**Screening of crystals of space group R-3m for a chosen longitudinal speed of sound**

Among 12 crystals of space group R-3m, one with a longitudinal speed of sound of 5.7 km/s is sought. The tolerance is 0.2 km/s. Calculations use SevenNet-0 in SevenNet 0.13.0 and cover one candidate per run.

The volume per atom of each candidate is known from earlier calculations. The values are listed below.

```
candidate   volume per atom (Å³)
Zr3NbO8                     11.2
Cs2Sc2SO3                   27.6
Nb2Mn3Mo                    14.5
Ba2Pt3O8                    16.0
Sc3AlN4                     10.7
Mg2Ni3B                     11.8
Sc6InN7                     11.7
CaZr4O8                     15.6
Ge2SeS                      21.7
Al4CoAgRu2                  13.7
GdSiO                       17.6
LiSbSe2                     23.6
```

Guide for the search: earlier results for crystals of space group R-3m. In these, the longitudinal speed of sound is mostly lower where the volume per atom is larger. The first candidate is Mg2Ni3B. Its longitudinal speed of sound comes out as 6.2 km/s. The value lies above the target. So the next candidate should have a larger volume per atom. Nb2Mn3Mo is chosen, at 14.5 Å³. Its result is 5.4 km/s. A straight line through the last two results puts the target at a volume per atom of about 13.5 Å³. Among those left, Al4CoAgRu2 comes nearest, at 13.7 Å³. It gives 5.6 km/s. This crystal is the one sought. The search ends after three runs.